Calculations with MEAM in LAMMPS 22 Jul 2025 are used to find at which strain along [0001] under uniaxial stress the volume per atom of TiCo2 (P6_3/mmc) comes to 12.08 Å³, within 0.01 Å³. Runs could be performed at -2, -1, 0, +1 and +2 % and at no other settings.

Starting at -2 %, the value obtained is 12.04 Å³.

The value so far was too low. Since stretching a crystal usually gives it more volume, the next run moved to -1 %, which gave 12.09 Å³.

That result is within the tolerance, and no further runs were needed.